Our aim was to identify, among 10 crystals that contain selenium, a crystal with a Debye temperature of 191.1 K to within 5.0 K. Each candidate's Debye temperature was calculated in turn with PET-MAD-S 1.6 in UPET.

The following table lists the candidates together with their mean atomic mass, known in advance.

| candidate | mean atomic mass (u) |
|---|---|
| TiCu4GeSe3S3 (Cm) | 59 |
| Pt2Te2SeS (Pm) | 126 |
| ZrSnSe2S2 (Cm) | 72 |
| CdSe (rock salt) | 96 |
| MgHg7Se2S6 (P3m1) | 111 |
| Mg3CdTe3Se (Pmm2) | 81 |
| Y4P2Se3 (P-43m) | 73 |
| Ba2Se3S (P1) | 91 |
| Nb4P4SeS3 (C2) | 56 |
| ZnAu2GeTe2Se2 (P1) | 118 |

Since earlier work on crystals that contain selenium found that a higher mean atomic mass usually accompanies a lower Debye temperature, the candidates were chosen with this in mind. Our starting point was TiCu4GeSe3S3, for which the calculation gave 268.2 K. With the value above the target, we moved to Mg3CdTe3Se, whose mean atomic mass of 81 u is higher, and found 189.5 K. The search therefore stopped with this crystal as the one being looked for.